We searched for the biaxial strain in the (0001) plane that brings the in-plane stress of Tl2SnAs2S6 (P-3) to 1.29 GPa within 0.30 GPa, calculating each setting with r2SCAN in VASP. The available runs are restricted to -2.4, -1.2, +1.2 and +2.4 %, and intermediate settings were not computed.

We started at -1.2 %, which gives -1.39 GPa. It is known that more stretching needs more tensile stress. As the value so far is too low, the search turned to +2.4 %, where the result was 2.52 GPa.

From a straight line through the two latest points, the target should lie at about +1.3 %. The closest setting, +1.2 %, gives 1.32 GPa. This is within the tolerance, which ends the search after three runs.

A complete list of these runs, in the order in which they were made, is given in the table that follows.

\begin{tabular}{lr}
\hline
strain (\%) & in-plane stress (GPa) \\
\hline
-1.2 & -1.39 \\
2.4 & 2.52 \\
1.2 & 1.32 \\
\hline
\end{tabular}